Finding the right thickness of a film with (001) faces for the electron affinity of AgCl (rock salt)

We looked for the thickness of a film with (001) faces that brings the electron affinity of AgCl (rock salt) to 5.023 eV, with a tolerance of 0.005 eV, using LDA in Quantum ESPRESSO. Before these calculations, the crystal structures had been relaxed with r2SCAN. Our choice was restricted to the settings we could actually run, which were 8.2, 10.9, 13.6 and 16.3 Å.

The first run, at 16.3 Å, gives 5.068 eV. The value from the first run, at the extreme setting, was too high. With only one direction left to go, we moved on to 13.6 Å. This run gave 5.036 eV. The direction was right but the step too short. At 8.2 Å, further along, the result is 4.950 eV. Since the results at 8.2 Å and 13.6 Å are on either side of the target, the next run is at 10.9 Å, in between. It gives 5.023 eV. We stopped here, since this result is within the tolerance. In total the search took four runs.